## Finding the biaxial strain in the (001) plane that gives CuAuSn8 (C222) the wanted density

To find out at which biaxial strain in the (001) plane the density of CuAuSn8 (C222) equals 7.87 g/cm³ within 0.01 g/cm³, a series of optB88-vdW runs was made in VASP. Runs exist for -1, -0.5, 0, +0.5 and +1 % and for no other settings.

The search begins at +0.5 %, with a result of 7.82 g/cm³. So far the result is too low. We know that stretching a crystal usually lowers its density, so the search moves to 0 %. That run gives 7.87 g/cm³. That result is within the tolerance, which ends the search.